The band gap of GaIn3AsP3 (Pmm2) should come to 0.393 eV (tolerance 0.002 eV). The biaxial strain in the (001) plane is varied, and each setting is calculated with PBEsol in VASP 6.6.1. Runs can be done only at -2.4, -1.2, 0, +1.2 and +2.4 %.

Beginning with 0 %, the value comes out at 0.382 eV. Too low so far, and one run does not show which way to go. A second run at −2.4 % gives 0.398 eV. On a linear estimate the target lies at about −1.6 %. The closest setting that can be run is −1.2 %: 0.394 eV. That is within the tolerance of the target, so the search stops here.